Which of the crystals with the zinc-blende structure has the wanted Young's modulus

We search 8 crystals with the zinc-blende structure for one with a Young's modulus of 72.4 GPa, within 4.0 GPa. One candidate at a time is calculated with MACE-MPA-0+D3(BJ) in MACE 0.3.16. The table below lists the mean nearest-neighbour distance for each candidate. These values come from earlier calculations.

| candidate | mean nearest-neighbour distance (Å) |
|---|---|
| BAs | 2.066 |
| AlAs | 2.454 |
| GaAs | 2.457 |
| InP | 2.564 |
| BSb | 2.280 |
| InAs | 2.653 |
| GaP | 2.359 |
| MgSe | 2.569 |

Earlier results for crystals with the zinc-blende structure show that those with a larger mean nearest-neighbour distance mostly have a lower Young's modulus. This rule guides the choice of the next candidate.

We start with BSb, which gives 149.8 GPa.

The value exceeds the target, so a crystal with a larger mean nearest-neighbour distance comes next. For InP, with 2.564 Å, the result is 75.1 GPa.

This crystal meets the target of 72.4 GPa within the tolerance. The search ends here, after two runs.